### Finding the share of As replaced by Sb that gives a target entropy at 298 K for BAs (zinc blende)

Target: entropy at 298 K of BAs (zinc blende) equal to 19.82 J/(K·mol of atoms) within 0.30 J/(K·mol of atoms), varying share of As replaced by Sb. Method PBEsol, code VASP. The setting can only take the values 0, 33.3, 66.7, 83.3 and 100 %.

Starting at 100 % gives 20.66 J/(K·mol of atoms). Too high at the extreme setting means the remaining settings are all on one side. The next run uses 66.7 % and returns 19.09 J/(K·mol of atoms). A straight-line estimate through the last two runs gives about 82 %. Running the nearest setting, 83.3 %, yields 19.89 J/(K·mol of atoms). That is within the tolerance of the target, so the search stops here after three runs.